### Ionisation energy of films with (11-20) faces: search for a target value

The aim is a crystal among 10 films with (11-20) faces whose ionisation energy is 5.24 eV, within 0.20 eV. The ionisation energy is obtained with HSE06@PBE in GPAW 26.7.0 for one candidate after another. All calculations use crystal structures relaxed previously with PBE. The table lists the band gap of each candidate from earlier calculations.

| candidate | crystal structure | film | band gap (eV) |
|---|---|---|---|
| Ca2Zn2SeS3(11-20) | P3m1 | 8.3 Å | 3.32 |
| Al3SbAs2(11-20) | P3m1 | 6.3 Å | 0.75 |
| KCaCO3F(11-20) | P-6m2 | 7.7 Å | 5.49 |
| ZnCdSe2(11-20) | R3m | 8.4 Å | 2.35 |
| In3AsP2(11-20) | P3m1 | 4.3 Å | 2.34 |
| BaGeF6(11-20) | R-3m | 11.2 Å | 7.88 |
| RbKGeF6(11-20) | P3m1 | 11.7 Å | 7.60 |
| MgZnO2(11-20) | P-6m2 | 8.8 Å | 2.91 |
| Ca2NCl(11-20) | P-3m1 | 7.2 Å | 1.77 |
| MgZnSe2(11-20) | P3m1 | 8.3 Å | 3.19 |

Among films with (11-20) faces, a larger band gap has mostly gone with a higher ionisation energy in earlier results. The search uses this to pick the next candidate.

The first candidate is KCaCO3F(11-20), with an ionisation energy of 7.08 eV. Since the value is above the target, Ca2Zn2SeS3(11-20) is chosen for its smaller band gap of 3.32 eV. Its result is 5.87 eV. A straight line through the last two points suggests a band gap of about 2.19 eV, so In3AsP2(11-20), with 2.34 eV, is next. It gives 5.67 eV. With the value too high, the next candidate is Ca2NCl(11-20), with a smaller band gap (1.77 eV). It yields 3.31 eV. Closest result: In3AsP2(11-20), with 5.67 eV. According to the results and the search rule, the wanted band gap lies between 1.77 eV and 2.34 eV. None of the untried candidates has a value there.